**Maximum zone-centre phonon frequency without LO shift across crystals that contain germanium and the search for a target value**

The question here is which of 11 crystals that contain germanium has a maximum zone-centre phonon frequency without LO shift of 518.90 cm⁻¹, within 30.00 cm⁻¹. The maximum zone-centre phonon frequency without LO shift is calculated with PET-MAD-S 1.6+D3(BJ) in UPET 0.3.1, one candidate at a time. Here is the mean nearest-neighbour distance of each candidate, as known from earlier calculations:

\begin{tabular}{lrr}
\hline
candidate & structure & mean nearest-neighbour distance (Å) \\
\hline
ZnGeN2 & R3m & 1.8637 \\
Si2GeO6 & C222 & 1.6205 \\
SiGeSn2O8 & Cmmm & 1.8553 \\
Zn3Si2GeN6 & P31m & 1.7907 \\
TiSi4GeN8 & F-43m & 1.8751 \\
GeS2 & P4\_2/nmc & 2.2346 \\
GeSnSe3S & P3m1 & 2.5931 \\
CaGeF4 & P4/nmm & 2.1096 \\
GePbC2 & P-4m2 & 2.0786 \\
GeSeS & C2/m & 2.4447 \\
GeO2 & P6\_222 & 1.7272 \\
\hline
\end{tabular}

The choice was guided by earlier results for crystals that contain germanium, where those with a larger mean nearest-neighbour distance mostly had a lower maximum zone-centre phonon frequency without LO shift. Starting with GeSeS, the result was 358.24 cm⁻¹. The value is too low, so the next choice was CaGeF4, whose mean nearest-neighbour distance is smaller at 2.1096 Å. It came out at 531.46 cm⁻¹. Since that is close enough to 518.90 cm⁻¹, this crystal is the one the search was meant to find, and the search ends after two runs.